Which of 8 crystals that contain oxygen has a density of 2.8 g/cm³, within 0.2 g/cm³? The density is calculated for one candidate at a time with r2SCAN+rVV10 in VASP. For all candidates the mean atomic mass is known in advance.

```
candidate	structure	mean atomic mass (u)
NaScO2	R-3m	24.99
ScGaO3	Pnma	32.54
W2MoO6	P3m1	62.18
K4PbO4	P-1	47.51
SrZrO3	P4mm	45.37
In2Si2O7	C2/m	36.16
LiHg3O2	R-3m	106.78
SrAl2B2O7	R32	22.93
```

For crystals that contain oxygen, earlier results link mean atomic mass and density. A higher mean atomic mass usually comes with a higher density. The next candidate is chosen on this basis.

First comes NaScO2, with a density of 3.6 g/cm³.

This is above the target. A candidate with a lower mean atomic mass is needed, and SrAl2B2O7 (22.93 u) is chosen. It gives 2.7 g/cm³.

This crystal is the one sought. No further candidates need checking.